The strain along [11-20] under uniaxial stress at which NbCo6Mo (P-6m2) reaches a chosen density

The aim of this search is to find the strain along [11-20] under uniaxial stress at which the density of NbCo6Mo (P-6m2) reaches 9.68 g/cm³, within 0.01 g/cm³. The question is answered with PET-OMat-S calculations in UPET. Only the settings -3.6, -2.4, -1.2 and 0 % are available for the runs.

The search begins at −1.2 %, where the result is 9.63 g/cm³. Stretching a crystal usually lowers its density, as is known from physics. With the current value too low, this fixes the side on which the next setting lies, and −2.4 % was therefore run. Its result was 9.68 g/cm³. This result lies close enough to the target, so no further runs are needed.